### A crystal with a chosen longitudinal speed of sound, picked from crystals of space group R3m

Search over 11 crystals of space group R3m for a longitudinal speed of sound of 3.5 km/s, within 0.1 km/s. Method: PET-OMat-S. Program: UPET. One candidate per run. The table below gives the mean nearest-neighbour distance of every candidate. These values come from earlier calculations.

```
candidate     mean nearest-neighbour distance (Å)
NaBiSeS                                    2.9119
ZnHg3Se3S                                  2.5211
LiAuI2                                     2.7956
Mn2NiAuSb2                                 2.5915
SrZrPI                                     2.8356
In4CdP4Se                                  2.5787
Zn4CdSe3S2                                 2.4298
Zn2Hg6Te6SeS                               2.6486
Al5As3P2                                   2.4261
NiAgAsI                                    2.5940
Mg5Hg2TeS6                                 2.5136
```

For crystals of space group R3m, earlier results indicate that the longitudinal speed of sound is mostly lower where the mean nearest-neighbour distance is larger. The search uses this to decide which candidate to try.

SrZrPI is calculated first. It gives 3.8 km/s. The result is above the target. NaBiSeS has a larger mean nearest-neighbour distance (2.9119 Å) and is tried next. It gives 3.5 km/s. This is the one that was looked for, with the target of 3.5 km/s met.